Which biaxial strain in the (0001) plane brings the minimum direct gap of Cd3TeS2 (P3m1) to 0.35 eV, within 0.01 eV, was established by successive HSE06 calculations with PySCF. Before the calculations, the structures were relaxed with LDA. Only the settings -3, -2, -1 and 0 % can be examined, as the runs are restricted to these values.

The value obtained at 0 %, the starting point, is 0.57 eV. With the first run placed at one end of the range of settings and its result too high, the remaining candidates all lay on one side, and the following run, at -2 %, gave 0.44 eV.

A straight line through the last two results reaches the target at about -3.4 %. The nearest available setting is -3 %, which gives 0.35 eV. This lies within the tolerance, and the search ended there.

The following table gathers all of the runs described above, arranged in the order in which they were made.

| strain (%) | minimum direct gap (eV) |
|---|---|
| 0 | 0.57 |
| -2 | 0.44 |
| -3 | 0.35 |